The aim is to find the share of S replaced by Te at which Cd6SeS5 (Cm) has a lattice parameter c of 9.894 Å, within 0.050 Å. Each run is a Stillinger-Weber calculation in LAMMPS 22 Jul 2025. The choice of setting is restricted to 0, 40, 60, 80 and 100 %.

The search begins at 100 %, which gives 10.784 Å.

Because the first run sat at the edge of the range and its value was too high, the search can only move in one direction. 60 % is next and yields 10.402 Å.

From the last two runs, a linear estimate gives roughly 7 %. The closest setting that can be used is 0 %. It yields 9.882 Å.

This matches the target within tolerance. Three runs in total.